Which of 13 crystals that contain nickel has a density of 8.1 g/cm³, to within 0.2 g/cm³? Each candidate is calculated in turn with PBE in VASP. The mean atomic mass of each candidate is already known and is listed below.

\begin{tabular}{lrr}
\hline
candidate & structure & mean atomic mass (u) \\
\hline
NiCuMo & P3m1 & 73 \\
Ni2PtTeO6 & R3 & 54 \\
Fe5Ni3Pt2 & R-3m & 85 \\
Ta2NiO6 & P4\_2/mnm & 57 \\
Ti3NiSi4 & Pmc2\_1 & 39 \\
Ni3IrSi4 & R3 & 60 \\
NiIr & Pmmn & 125 \\
Ni8Si7Ge & Pm & 46 \\
Ni3PtSi2Sn2 & Pm & 83 \\
NiRuSiGe & P4mm & 65 \\
FeCo3Ni3Ru & P-4m2 & 64 \\
Al4NiPtRu2 & R-3m & 70 \\
Sc2Ni2Sn & P4/mbm & 65 \\
\hline
\end{tabular}

In earlier results for crystals that contain nickel, those with a higher mean atomic mass have mostly had a higher density. This trend, which holds for crystals that contain nickel, is used to guide the choice. The search starts with FeCo3Ni3Ru, which gives 9.3 g/cm³. Too high, so Ni2PtTeO6 is chosen next for its lower mean atomic mass of 54 u. Its result is 7.7 g/cm³. Drawing a straight line through the two latest results gives a mean atomic mass of about 56 u. Ta2NiO6, with 57 u, is the nearest of those remaining and gives 8.2 g/cm³. The search is complete after three runs, as this is the crystal sought.